Among 13 crystals of three elements, we look for a minimum direct gap of 0.855 eV within 0.100 eV, calculating one candidate after another with revPBE in Quantum ESPRESSO 7.5. The crystal structures had been relaxed with PBEsol before these calculations.

The known mean atomic mass of all candidates is listed in the following table.

```
candidate,structure,mean atomic mass (u)
Li2ZrN2,P-3m1,27
TlBiTe2,R-3m,167
Pb6TeSe5,P-6m2,147
Sn2P2O7,P2_1/c,37
SrMg2Sb2,P-3m1,76
Sn2Sb2O7,P2_1/c,54
Tl2SnSe3,P-1,127
TiSi3O8,P3m1,22
TiSiO4,Cmmm,23
B6PN5,R3,14
K2PtCl4,P4/mmm,59
Hf3TiO8,P-43m,59
KLuF4,R-3m,48
```

In earlier results for crystals of three elements, the mean atomic mass and the minimum direct gap mostly moved in opposite directions, with a higher mean atomic mass matching a smaller minimum direct gap. This informs which candidate comes next.

1. We begin with Sn2P2O7, which gives 3.505 eV.
2. Too high. The next choice is SrMg2Sb2, whose mean atomic mass of 76 u is higher, and its result is 1.619 eV.
3. This is too high, so the next candidate has a higher mean atomic mass: Tl2SnSe3, with 127 u. It gives 0.812 eV.

The target is met by Tl2SnSe3, at 0.812 eV.